Finding the biaxial strain in the (0001) plane at which AlCuO2 (R-3m) reaches a wanted basal-plane lattice thermal conductivity at 300 K

This search targets a basal-plane lattice thermal conductivity at 300 K of 87.8 W/(m K) (within 2.0 W/(m K)) for AlCuO2 (R-3m), varying the biaxial strain in the (0001) plane. All runs use PBEsol in VASP 6.6.1. Runs can be performed at -3, -2, -1 and 0 %, but not at any intermediate setting.

A first run at -2 % gives 76.1 W/(m K).

This is too low, and one run does not show which way to go, so we try -3 %, which gives 86.6 W/(m K). The result falls within the tolerance, and no further runs are needed.